**Which strain along [001] under uniaxial stress gives Ba2ZrTiO6 (P4/mmm) the density we want**

I ran PBEsol in VASP to find the strain along [001] under uniaxial stress at which Ba2ZrTiO6 (P4/mmm) reaches a density of 6.279 g/cm³. The tolerance was 0.007 g/cm³. The settings available to me are -2, -1, 0, +1 and +2 %, and nothing in between.

At 0 %, the first result is 6.242 g/cm³.

Right now the value is too low. Since stretching a crystal usually lowers its density, I moved to -2 %. The value there is 6.310 g/cm³.

A linear estimate through the last two runs points to about -1.1 %. -1 % is the nearest setting available, and it gives 6.276 g/cm³.

This one is within the tolerance. The search is finished.

I have put every run in the table below, in order.

```
strain (%)  density (g/cm³)
0                     6.242
-2                    6.310
-1                    6.276
```